The task: find the biaxial strain in the (0001) plane at which the minimum direct gap of Al2SbAs (R3m) comes to 1.03 eV, within 0.01 eV. The runs use MS2 in GPAW. The geometry was not relaxed here. That step used PBE beforehand. Each run must use one of the listed settings. These are -2.4, -1.6, -0.8 and 0 %.

Run one is at 0 %. It yields 0.94 eV. The first run used the setting at one end of the range. Its result was too low. Only settings on one side remain, so -0.8 % comes next. It gives 0.99 eV. A straight line through the last two runs reaches the target near -1.44 %. The closest available setting is -1.6 %. It gives 1.02 eV. The result matches 1.03 eV within the tolerance. We stop here.

All runs so far appear in the next table. They are given in the order in which they were made.

```
strain (%)  minimum direct gap (eV)
0                              0.94
-0.8                           0.99
-1.6                           1.02
```